How the share of Mg replaced by Li sets the mean nearest-neighbour distance of MgAg (CsCl type)

The aim here is to find the share of Mg replaced by Li at which MgAg (CsCl type) has a mean nearest-neighbour distance of 2.69 Å, give or take 0.01 Å, using calculations with PET-OMAD-S in UPET 0.3.1. The choice is limited, as the calculations can be carried out only at 0, 33.3, 66.7 and 100 %.

The opening run is made at 66.7 % and returns 2.72 Å. Too high, then. Since one result says nothing about the direction of change, a further run follows at 33.3 %, producing 2.78 Å.

The last step went the wrong way, so the next run is at 100 %, on the other side. It gives 2.69 Å. That is within the tolerance, so the search stops here.